## Searching among crystals of space group R-3m for a crystal with a prescribed bulk modulus

The aim of this numerical experiment is to find, among 15 crystals of space group R-3m, one whose bulk modulus is 126 GPa within 8 GPa. The bulk modulus is calculated with PBEsol in VASP, one candidate at a time. Earlier calculations provide the mean nearest-neighbour distance for every candidate, and these values are collected in the table below.

| candidate | mean nearest-neighbour distance (Å) |
|---|---|
| TaW2B6 | 1.945 |
| Sr2BN2Cl | 2.024 |
| ZrNiSi4 | 2.373 |
| YAgS2 | 2.729 |
| Ga3InCd2O8 | 2.046 |
| V2GaC | 2.174 |
| NaLaTe2 | 3.209 |
| LaOF | 2.439 |
| Sr2PI | 3.117 |
| Y2C | 2.452 |
| InSb | 3.019 |
| Mg2AlGa3O8 | 1.954 |
| CeSnO4 | 2.243 |
| ScAl2GaN4 | 2.082 |
| MgHgO2 | 2.020 |

The choice of candidate follows a trend seen in earlier results for crystals of space group R-3m: where the mean nearest-neighbour distance is larger, the bulk modulus is mostly lower.

As the first candidate we take V2GaC. Its bulk modulus comes out at 182 GPa.

To bring the value down toward the target, a crystal with a larger mean nearest-neighbour distance is chosen next: LaOF, at 2.439 Å, which gives 120 GPa.

Since the value falls inside the tolerance, the search ends here with this crystal as the one sought.